# Identifying which of the crystals that contain phosphorus meets a set band gap

Among 13 crystals that contain phosphorus, a crystal with a band gap of 1.700 eV, within 0.070 eV, was sought. Candidates were calculated one after another using r2SCAN in GPAW. The crystal structures had been relaxed with PBEsol before these calculations.

Values of mean atomic mass, available in advance for all candidates, are listed here.

| candidate | mean atomic mass (u) |
|---|---|
| Al3Ga3As2P4 (Cm) | 46.99 |
| GaAlP2 (Cm) | 39.66 |
| TaNbMoP3 (P-6) | 77.12 |
| AlGaSbP (Pm) | 62.36 |
| Cu4BiAs2PS4 (Pm) | 64.35 |
| In2SbP (R3m) | 95.59 |
| BSbP2 (P-4m2) | 48.63 |
| Al2Ga4As5P (Cm) | 61.54 |
| AlB3P2N2 (P3m1) | 18.67 |
| K4CdP2 (R-3m) | 47.25 |
| NaP3 (R-3m) | 28.98 |
| GaInP2 (Cm) | 61.62 |
| Ca3Ag3AsP2 (P-6) | 64.52 |

The choice was guided by earlier results for crystals that contain phosphorus: in most of them, a higher mean atomic mass came with a smaller band gap.

1. Starting with AlGaSbP, the result was 0.737 eV.
2. Being too low, the value called for a crystal with a lower mean atomic mass. GaAlP2, at 39.66 u, was chosen and gave 1.919 eV.
3. The last two results, joined by a straight line, suggested a mean atomic mass of about 43.87 u. The next run was therefore for Al3Ga3As2P4, at 46.99 u, and gave 1.735 eV.

The tolerance was met with this crystal, and the search ended.